# Reaching a wanted density in Ti2AlC (P6_3/mmc) by adjusting the biaxial strain in the (10-10) plane

For Ti2AlC (P6_3/mmc), we look for the biaxial strain in the (10-10) plane that brings the density to 3.80 g/cm³, allowing a deviation of 0.01 g/cm³, and we do so by running HSE06 calculations in the unnamed code. We should keep in mind that runs are possible only at 0, +1.5, +3 and +4.5 %.

The first run, at 0 %, gives 4.09 g/cm³.

So far the result is too high. Physics tells us that stretching a crystal usually lowers its density, and following that hint we move to +1.5 %, where the value comes out at 3.99 g/cm³.

A straight line through the last two runs reaches the target at about +4.4 %. The nearest available setting is +4.5 %, which gives 3.80 g/cm³.

This meets the target of 3.80 g/cm³ within the tolerance, which brings the search to an end.